**Locating a given Debye temperature among crystals that contain fluorine**

The aim was to find which of 12 crystals that contain fluorine had a Debye temperature of 328.2 K, within 10.0 K. The Debye temperature was calculated with SevenNet-0 in SevenNet for one candidate at a time. Values of the mean atomic mass, already known for every candidate, are given in the table below.

| candidate | structure | mean atomic mass (u) |
|---|---|---|
| LiZnF3 | Pnma | 25.9 |
| MgIn2N2F2 | F-43m | 45.7 |
| KMgF3 | cubic perovskite | 24.1 |
| Cs2ScInF6 | Fm-3m | 54.0 |
| NaLiSc2F8 | P2/m | 22.7 |
| Mn3ZnF8 | P2/m | 31.8 |
| SmYO2F2 | R3m | 51.5 |
| Na2YS2F | Cmmm | 36.3 |
| Ag2F | CdI2 type | 78.2 |
| Rb3NaMg4F12 | Im-3m | 30.2 |
| BaSr2PbHF7 | Pm | 54.5 |
| LiTlF4 | R-3m | 47.9 |

Earlier work on crystals that contain fluorine had shown a general tendency for a higher mean atomic mass to accompany a lower Debye temperature, and the search followed this tendency.

The first candidate was MgIn2N2F2, whose Debye temperature came out as 297.5 K.

As the value fell short of the target, the next candidate was Na2YS2F, whose mean atomic mass was lower at 36.3 u. The result was 336.5 K.

With this result the search was complete, as the crystal met the target.